The question is which of 10 crystals of space group Cc has a formation energy within 0.0200 eV/atom of -0.2840 eV/atom. Calculations with PBEsol in GPAW 26.7.0 are made for one candidate after another. The table below lists the volume per atom for each candidate. The values come from earlier calculations.

| candidate | volume per atom (Å³) |
|---|---|
| SiGeSb2O | 23.72 |
| Cu2SnS3 | 19.65 |
| AlIn2As3 | 26.17 |
| Ga4BiSb3 | 29.27 |
| BiSbSe3 | 26.85 |
| SiGeN2O | 12.98 |
| PtGeO3 | 11.74 |
| Zn2Cd2SnTe5 | 32.10 |
| Al2AsP | 21.70 |
| Ga2Te2Se | 28.94 |

For crystals of space group Cc, earlier results link volume per atom and formation energy. Those with a larger volume per atom mostly have a higher formation energy. This relation guides the choice. The first calculation is for Ga2Te2Se. It yields a formation energy of -0.3643 eV/atom. A result that is too low calls for a larger volume per atom. The candidate Zn2Cd2SnTe5 has 32.10 Å³. It yields -0.2757 eV/atom. This crystal is therefore the one that was sought.